Which of 15 crystals of space group Cmmm has a longitudinal speed of sound of 7.607 km/s, within 0.100 km/s? We calculate the longitudinal speed of sound one candidate at a time with PET-OMAD-S in UPET 0.3.1. Earlier calculations give the volume per atom for every candidate, as the following table shows.

| candidate | volume per atom (Å³) |
|---|---|
| VMo3 | 14.73 |
| TaMo3 | 15.84 |
| SrLaCu4Si4 | 16.64 |
| Al3Ag | 16.28 |
| TiVSi2 | 13.39 |
| LaSc3N4 | 12.89 |
| TaVAl6 | 15.06 |
| Cd2SnPbS4 | 22.13 |
| SrCaRu4P4 | 16.70 |
| Na3BiSe4 | 25.12 |
| NbMo3 | 15.81 |
| Al6CuRu5 | 13.12 |
| Ti4Al3In | 16.43 |
| Si3GeO8 | 8.24 |
| W2MoS8O | 25.86 |

Earlier results for crystals of space group Cmmm suggest a rule of thumb. If the volume per atom is larger, the longitudinal speed of sound is mostly lower, and this steers the search.

We begin with Si3GeO8 and obtain a longitudinal speed of sound of 10.382 km/s. The result is too high. Next comes Al3Ag, whose volume per atom is larger at 16.28 Å³, and it yields 5.181 km/s. From the last two points, a straight line gave about 12.53 Å³ for the volume per atom at the target. LaSc3N4, with 12.89 Å³, was nearest among those left and gave 7.539 km/s. This is the crystal we look for, and no further candidates are needed.